The biaxial strain in the (010) plane at which LaYNb2O8 (C2) reaches a target density

Runs with PBEsol in Quantum ESPRESSO 7.5 are used to determine the biaxial strain in the (010) plane at which LaYNb2O8 (C2) has a density of 5.64 g/cm³, within 0.02 g/cm³. The settings open to calculation are limited to 0, +1.5, +3 and +4.5 %.

A first run at +4.5 % yields 5.53 g/cm³. At this stage the result is too low. It is known that stretching a crystal usually lowers its density, so the search moved to +3 %, which gave 5.64 g/cm³. As this is within the tolerance around the target, the search ends.